Among 16 crystals that contain titanium, we look for a Debye temperature of 445.8 K, within 20.0 K, by computing one candidate at a time with PET-OMat-S in UPET 0.3.1.

We list the known mean atomic mass of the candidates below.

| candidate | structure | mean atomic mass (u) |
|---|---|---|
| Ti6FeTeS | P-6 | 55.86 |
| Ti2GaFe3 | P6_3/mmc | 55.50 |
| Ti4PdPt3Ge4 | P-43m | 97.80 |
| PbTiO3 | cubic perovskite | 60.61 |
| ZrHf2Ti2N5 | Cm | 61.40 |
| TiAlC2 | R-3m | 24.72 |
| HfTiCuP3 | Pmm2 | 63.80 |
| HfTiSiGe | Pm | 81.77 |
| TiCoNi3Si10 | R3m | 37.58 |
| Zr4HfTi2WN8 | I4/mmm | 58.44 |
| TiNbCoSi2 | I-4m2 | 51.18 |
| TiGaRu2 | P4/mmm | 79.93 |
| TiTaPtRu | Pmmm | 131.24 |
| Ti4FeCo3 | Im-3m | 53.01 |
| Ti8CN7 | Cmmm | 30.81 |
| Ti2V2Si4As3P | I4mm | 47.14 |

The choice of candidates follows a trend seen in earlier results for crystals that contain titanium. In these, a higher mean atomic mass usually comes with a lower Debye temperature.

The search begins with TiGaRu2, which yields 424.4 K. This is too low, so we turn to a crystal with a lower mean atomic mass: HfTiCuP3, with a mean atomic mass of 63.80 u, gives 269.0 K. Contrary to the rule of thumb, HfTiCuP3 takes the value further from the target. The mean atomic mass evidently does not decide the outcome alone, and the search goes on. A lower mean atomic mass should raise the result, so we calculate Ti8CN7, with 30.81 u, and find 863.9 K. From a straight line through the two most recent results, the target corresponds to a mean atomic mass of about 54.00 u. The closest remaining crystal is Ti4FeCo3 (53.01 u), with a result of 440.8 K. With this result inside the tolerance, the search identifies this crystal and concludes after four runs.